**Determination of the biaxial strain in the (11-20) plane that yields a target volume per atom in BP (wurtzite)**

At which biaxial strain in the (11-20) plane does the volume per atom of BP (wurtzite) attain 11.534 Å³, within a tolerance of 0.040 Å³? This question is addressed by PBEsol calculations in VASP. The set of settings at which runs were possible comprises -3.6, -2.4, -1.2 and 0 % and no others.

At -3.6 %, the first result is 10.846 Å³.

The value obtained so far is too low. Since stretching a crystal usually gives it more volume, the next run used -1.2 %, which gave 11.306 Å³.

A straight line through the last two runs reaches the target at approximately 0.0 %. The nearest available setting, 0 %, gives 11.550 Å³.

This value lies within the tolerance, and the search therefore ends after three runs.